At which pressure does the bulk modulus of SiO2 (rutile) come to 303.2 GPa, within 2.0 GPa? We answer this with calculations using PBEsol in Quantum ESPRESSO. The setup permits runs at 0, 2, 4 and 8 GPa. No intermediate or further settings enter the calculation.

The first run, at 0 GPa, gives 292.7 GPa.

The first run uses the outermost setting and returns a value that is too low, so every remaining candidate lies on one side of it. The next run uses 2 GPa and gives 302.4 GPa.

That meets the tolerance, so no further run is needed.